Calculations with mBEEF in VASP are used to answer one question: at which strain along [010] under uniaxial stress does TiO2 (Pnma) reach a band gap of 2.91 eV, within 0.01 eV? A different method, HSE06, was used to relax the structures first. Only a fixed set of settings can be run: -1.5, 0, +1.5 and +3 %.

We start at 0 %. The result is 3.01 eV. The result is too high, but one point alone does not show the direction. A second run at +1.5 % gives 2.95 eV.

From the last two points, a straight line predicts the target at roughly +2.5 %. At +3 %, the nearest available setting, we get 2.91 eV. This is within the tolerance of the target, so the search ends after three runs.